### Searching crystals of three elements for a given maximum atomic spin moment

Which of 9 crystals of three elements has a maximum atomic spin moment of 2.73 μB, to within 0.20 μB? The maximum atomic spin moment is calculated with PBE+U in VASP, one candidate at a time.

Earlier calculations give the volume per atom of each candidate, as listed below.

\begin{tabular}{lr}
\hline
candidate & volume per atom (Å³) \\
\hline
K3CoF5 (I4/mcm) & 18.1 \\
NiCuF3 (R-3c) & 11.7 \\
CsNi2F6 (Fd-3m) & 15.2 \\
Li5Mn7O12 (C2) & 9.8 \\
NaNi2O3 (C2/m) & 9.9 \\
CrAg5F8 (R-3m) & 17.3 \\
Eu4Zn3Si5 (P-6m2) & 23.0 \\
V2Ag5O6 (P-31m) & 13.2 \\
RbGd2Si4 (Ima2) & 25.5 \\
\hline
\end{tabular}

In earlier results for crystals of three elements, the maximum atomic spin moment was mostly larger where the volume per atom was larger. This rule, limited to crystals of three elements, informs the selection.

For V2Ag5O6, the first candidate, the maximum atomic spin moment is 1.06 μB. Below the target, so the search moves to a larger volume per atom. CrAg5F8, with 17.3 Å³, gives 2.93 μB. This crystal is the one sought. The search is complete after two runs.